**Which of the crystals that contain cadmium has the wanted shear modulus**

Among 9 crystals that contain cadmium, which one has a shear modulus of 7.93 GPa (within 1.00 GPa)? We compute candidates singly with SevenNet-0 in SevenNet 0.13.0. The table below lists the formation energy for each candidate, taken from earlier calculations.

| candidate | structure | formation energy (eV/atom) |
|---|---|---|
| MnCdS2 | I-42d | -0.6103 |
| Zn4CdO5 | R3m | -1.3502 |
| MgZn2Cd2O5 | Cm | -1.5150 |
| Mg2CdAu | Heusler | -0.3675 |
| HfCd2SnO6 | R3 | -2.0089 |
| Cd2AsI | P3m1 | -0.3259 |
| Mg4CdS5 | R3m | -1.2559 |
| ZnCdGeSnO6 | R3 | -1.5112 |
| CaMgCdO3 | C2/m | -2.1660 |

Earlier results on crystals that contain cadmium guide the search. In that group, crystals whose formation energy is higher mostly have a lower shear modulus.

MnCdS2 comes first. Its shear modulus is 15.53 GPa.

The result exceeds the target. Next comes Cd2AsI, whose formation energy is higher at -0.3259 eV/atom, and it yields 6.12 GPa.

A linear estimate from the last two results suggests a formation energy of roughly -0.3806 eV/atom. The closest remaining candidate is Mg2CdAu (-0.3675 eV/atom), which yields 7.55 GPa.

This meets the target 7.93 GPa, so this crystal is the one we look for. The search ends after three runs.